For Mg4Zn3O7 (R-3m), the pressure is changed until the volume per atom comes to 9.298 Å³, within 0.020 Å³. Method: PBEsol. Program: VASP. Runs are available only at 0, 2, 4 and 8 GPa.

The first run is at 0 GPa. It gives 9.515 Å³.

So far the value is too high. The search moves to 4 GPa because pressure lowers the volume per atom. Result: 9.305 Å³.

The run at 4 GPa gives 9.305 Å³, which meets the target. Total: two runs.